For Rh (fcc), the uniaxial strain along z yielding a pressure of 7.2 GPa to within 0.6 GPa is sought. PBE calculations with the unnamed plane-wave code are used for this purpose. No settings other than -3, -2.5, -2, -1.5, -1, -0.5, +0.5, +1, +1.5, +2 and +3 % were available for the calculations.

An initial run at +2 % yields -4.7 GPa. +0.5 % was tried next, because the value so far was too low and stretching a crystal lowers the pressure in it. It gave -1.3 GPa. A linear estimate from the last two runs places the target near -3.25 %, so the closest available setting, -3 %, is used next and yields 8.5 GPa. A straight line through the last two runs reaches the target at about -2.54 %. The nearest available setting, -2.5 %, gives 7.0 GPa. This result is within the tolerance, so the search was concluded.